The search covers 13 crystals that contain magnesium and stops at one whose maximum zone-centre phonon frequency without LO shift is 358.5 cm⁻¹, within 20.0 cm⁻¹. Calculations use PBEsol in VASP, one candidate per run.

Earlier calculations give the bulk modulus of each candidate, listed below.

| candidate | structure | bulk modulus (GPa) |
|---|---|---|
| Mg2Sc6O | Fm-3m | 66.1 |
| MgCdC2O6 | R-3 | 109.1 |
| Mg2Sc6N | Fm-3m | 65.6 |
| CaMgO4 | P2_1/c | 114.5 |
| CaMg2AsN | P4/mmm | 80.2 |
| Mg4Ta2S9 | P-3c1 | 74.6 |
| SrMg2Bi2 | P-3m1 | 36.5 |
| Ba2MgSO6 | Fm-3m | 137.7 |
| MgZnSe2 | P6_3mc | 55.2 |
| Mg2AlPd | F-43m | 87.6 |
| MgPbSeS | P-6m2 | 61.5 |
| MgSe2O5 | C2/c | 47.5 |
| Mg4ZrSnO8 | F-43m | 151.5 |

The choice of candidate follows a trend from earlier results for crystals that contain magnesium: where the bulk modulus is higher, the maximum zone-centre phonon frequency without LO shift is mostly higher as well. For CaMg2AsN, the first candidate, the result is 515.5 cm⁻¹. Too high. The next candidate, Mg2Sc6N, has a lower bulk modulus of 65.6 GPa and gives 415.4 cm⁻¹. A straight line through the last two results puts the target at a bulk modulus of about 57.3 GPa. Of the remaining candidates, MgZnSe2 comes nearest, at 55.2 GPa, and gives 328.0 cm⁻¹. The linear estimate from the last two results is a bulk modulus of about 58.8 GPa. The closest remaining candidate is MgPbSeS, with 61.5 GPa. It gives 346.7 cm⁻¹. This crystal meets the target of 358.5 cm⁻¹, found after four runs.